The task is to find the strain along [0001] under uniaxial stress at which the density of TaN (WC type) reaches 15.00 g/cm³, within 0.03 g/cm³. Calculations with PBEsol in the unnamed code answer it. The search is limited to 0, +1.5, +3 and +4.5 %. Runs cannot be made at any other setting.

At 0 %, the first calculation gives 15.23 g/cm³. So far the result is too high. Since stretching a crystal usually lowers its density, the search moves to +3 %. That run gives 14.94 g/cm³. The runs at 0 % and +3 % lie on either side of the target. The setting +1.5 % lies between them. There the value is 15.08 g/cm³. The search ends without a match. The results for +1.5 % and +3 % bracket 15.00 g/cm³. No setting lies between them. Neither is close enough. The best is +3 %, which gives 14.94 g/cm³. A line through both results crosses the target near +2.4 %.